## Finding the share of Ni replaced by Rh that gives AlNi2Cu (Pmm2) a target mean nearest-neighbour distance

At what share of Ni replaced by Rh does the mean nearest-neighbour distance of AlNi2Cu (Pmm2) reach 2.56 Å, to within 0.01 Å? This is answered with a series of PBEsol calculations in SIESTA. Calculations can be carried out only at 0, 25, 50, 75 and 100 %, so any answer is restricted to these settings.

A first calculation at 0 % returns 2.47 Å. With the first run at the limit of the range giving too low a value, the remaining settings all lie on one side of it. Of these, 25 % is taken next. The result is 2.51 Å. A linear estimate from the last two results puts the target at roughly 56 %, so the next run is at 50 %. It gives 2.54 Å. The last two runs, joined by a straight line, point to about 67 %. Running at the nearest available setting, 75 %, gives 2.56 Å. This meets the target of 2.56 Å within the tolerance, which concludes the search.